Finding a suitable Debye temperature among crystals of space group F-43m

The aim is to find, among 12 crystals of space group F-43m, a crystal whose Debye temperature is 403.6 K to within 10.0 K. Candidates were calculated one after another using MACE-MPA-0 in MACE 0.3.16.

The following table gives the previously known mean atomic mass for every candidate.

| candidate | mean atomic mass (u) |
|---|---|
| LiMgPdSn | 64.1 |
| AlFeNiRu | 60.6 |
| GaNi4CuSe8 | 71.4 |
| TiTaRuW | 128.4 |
| KBaHfNbO6 | 54.4 |
| ScTaZnRe | 119.4 |
| InMo4S8 | 58.1 |
| BaSrHfTaO6 | 68.0 |
| TiGaFeCo | 58.1 |
| MgIn4CdO8 | 51.7 |
| MgTi4CdO8 | 32.6 |
| CaMn4ZnSe8 | 68.4 |

For crystals of space group F-43m, earlier results indicate that the Debye temperature is mostly lower where the mean atomic mass is higher. The choice of candidates follows this tendency.

The value obtained for GaNi4CuSe8, the starting candidate, is 260.6 K. As the result falls short of the target, the search moves to a lower mean atomic mass. The next candidate, MgTi4CdO8 (32.6 u), yields 410.5 K. The result falls within the tolerance, so this crystal is the one that was looked for, and the search ends after two runs.